To find which of 10 films that contain gallium reaches an ionisation energy of 4.848 eV within 0.050 eV, the candidates are calculated one after another with VASP at the PBE level.

Earlier calculations provide the band gap for every candidate, as summarised below.

<table>
<tr><th>candidate</th><th>crystal structure</th><th>film</th><th>band gap (eV)</th></tr>
<tr><td>GaIn2As3(11-20)</td><td>P3m1</td><td>10.7 Å</td><td>0.656</td></tr>
<tr><td>Al2GaSb2As(100)</td><td>Imm2</td><td>4.3 Å</td><td>1.513</td></tr>
<tr><td>BaLaGaO4(100)</td><td>I4mm</td><td>4.0 Å</td><td>2.518</td></tr>
<tr><td>Ga3AsP2(010)</td><td>Imm2</td><td>17.8 Å</td><td>0.970</td></tr>
<tr><td>Al5Ga5In5Sb6As9(010)</td><td>–</td><td>10 Å, Sb at the surface</td><td>0.280</td></tr>
<tr><td>Ga3InAs4(010)</td><td>Cm</td><td>8.3 Å</td><td>1.208</td></tr>
<tr><td>ScGaN2(10-10)</td><td>R-3m</td><td>3.6 Å</td><td>0.583</td></tr>
<tr><td>Ga2SeS2(100)</td><td>Imm2</td><td>7.5 Å</td><td>2.222</td></tr>
<tr><td>AlGa2N3(11-20)</td><td>P3m1</td><td>8.0 Å</td><td>1.586</td></tr>
<tr><td>AlGa4As5(11-20)</td><td>R3m</td><td>8.1 Å</td><td>1.078</td></tr>
</table>

For films that contain gallium, earlier results show that the band gap and the ionisation energy mostly rise together, with a larger band gap usually coinciding with a higher ionisation energy, and the search made use of this.

The first calculation, for Ga3InAs4(010), returns 5.130 eV.

As the result exceeds the target, the search turns to a crystal with a smaller band gap, namely Ga3AsP2(010) (0.970 eV), and obtains 5.092 eV.

Too high a result leads next to GaIn2As3(11-20), whose band gap of 0.656 eV is smaller, and the calculation gives 4.874 eV.

This crystal is therefore the one that was sought, and the search ended there.